### Search over share of S replaced by Te for a target longitudinal speed of sound in Cd6SeS5 (Cm)

Calculations with Stillinger-Weber in LAMMPS 22 Jul 2025 were used to establish at which share of S replaced by Te the longitudinal speed of sound of Cd6SeS5 (Cm) comes to 3.644 km/s, with a tolerance of 0.060 km/s. No settings other than 0, 20, 60, 80 and 100 % are accessible in the calculations.

At 0 %, the first calculation yielded 4.747 km/s. The first run was made at the extreme end of the available settings, and its result was too high. Only settings on one side therefore remain, and 20 % was taken next. It gave 4.416 km/s. Joining the last two results by a straight line puts the target at roughly 67 %. At 60 %, the nearest available setting, the result was 3.864 km/s. A linear estimate from the last two results places the target near 76 %. The closest available setting is 80 %, which gave 3.676 km/s. The required value of 3.644 km/s is reproduced within the tolerance. No further settings were tried.

The runs are summarised below in chronological order.

\begin{tabular}{lr}
\hline
share replaced (\%) & longitudinal speed of sound (km/s) \\
\hline
0 & 4.747 \\
20 & 4.416 \\
60 & 3.864 \\
80 & 3.676 \\
\hline
\end{tabular}